The exercise asked at which strain along [100] under uniaxial stress the mean nearest-neighbour distance of W3MoS8 (Imm2) reached 2.3919 Å, within 0.0010 Å. Calculations with PET-MAD-S 1.6+D3(BJ) in UPET 0.3.1 were used to answer it. Calculations were limited to the settings -3, -2, -1 and 0 %.

A first run was made at -2 %. It gave 2.3950 Å. The result so far was too high. Since stretching a crystal usually moves its atoms apart, the next run used -3 %, which gave 2.3894 Å. The search stopped at the neighbouring settings -3 % and -2 %. Their results enclosed the target of 2.3919 Å, yet neither came within the tolerance. Of the two, -3 % came closer, giving 2.3894 Å. Interpolating in a straight line gave an estimate of about -2.6 %.